### The lattice parameter b of ScTaO4 (Cmc2_1) as a function of pressure

At which pressure does ScTaO4 (Cmc2_1) reach a lattice parameter b of 15.596 Å, within 0.040 Å? We answer this with MACE-MPA-0+D3(BJ) calculations in MACE 0.3.16. Runs can only be done at 0, 3, 6 and 12 GPa.

The first run, at 6 GPa, gives 15.364 Å.

The value so far is too low. Since pressure usually shortens the lattice parameters, the next run uses 0 GPa, which gives 15.800 Å.

From a straight line through the two latest results, the target should lie near 2.8 GPa. The closest setting, 3 GPa, gives 15.574 Å.

This lies within the tolerance of the target, so the search ends after three runs.